Notes on biaxial strain in the (001) plane and the target volume per atom of Si5GeN8 (Pm)

Target: a volume per atom of 10.76 Å³ for Si5GeN8 (Pm), within 0.02 Å³. To get there, the biaxial strain in the (001) plane is changed and each run is calculated in SevenNet 0.13.0 with SevenNet-0+D3(BJ). Runs can be done only at -2.4, -1.6, -0.8 and 0 %.

Starting at -1.6 %, the calculation gives 10.54 Å³. Stretching a crystal usually gives it more volume. With the value too low, that points to -0.8 % as the next setting. Result: 10.65 Å³.

Straight-line estimate: 0.00 %. The run at 0 %, nearest to it, yields 10.75 Å³. This meets the target of 10.76 Å³. Search ends.

Each run from the steps above appears here in sequence.

| strain (%) | volume per atom (Å³) |
|---|---|
| -1.6 | 10.54 |
| -0.8 | 10.65 |
| 0 | 10.75 |